Pressure as a control parameter for the lattice parameter c of CuRh (Cmmm)

The question addressed here is the pressure needed for the lattice parameter c of CuRh (Cmmm) to reach 4.311 Å within 0.004 Å. It is answered by r2SCAN calculations run in GPAW. Calculations are available only at 0, 3, 6 and 12 GPa.

The first run, at 0 GPa, gives 4.361 Å. So far the value is too high. It is known that pressure usually shortens the lattice parameters. The next run accordingly used 6 GPa and obtained 4.312 Å. The value falls within the tolerance, which ends the search after two runs.